My goal was to find, among 8 crystals that contain manganese, one whose mean nearest-neighbour distance comes to 2.77 Å within 0.03 Å. I ran PBE calculations in VASP for one candidate at a time. These are the candidates, each with its known mean atomic mass:

\begin{tabular}{lrr}
\hline
candidate & structure & mean atomic mass (u) \\
\hline
LiMnO2 & P-1 & 23.47 \\
Mn4Ni5Pt & P4/mmm & 70.83 \\
CaMn2Sb2 & P-3m1 & 78.69 \\
MnFeB2 & Pmn2\_1 & 33.10 \\
Mn2CuAuAs2 & P-4m2 & 86.71 \\
MnCdSe2 & R-3m & 81.32 \\
MnFeNi6 & P4/mmm & 57.87 \\
LiNbMnO4 & P4\_322 & 31.25 \\
\hline
\end{tabular}

From what we already know about crystals that contain manganese, a larger mean nearest-neighbour distance usually comes with a higher mean atomic mass. That guided the next pick.

First up was LiNbMnO4, at 1.94 Å. That was too low. I tried MnCdSe2 next, with a mean atomic mass of 81.32 u, which is higher, and found 2.76 Å. So this one fits, and I did not need to look further.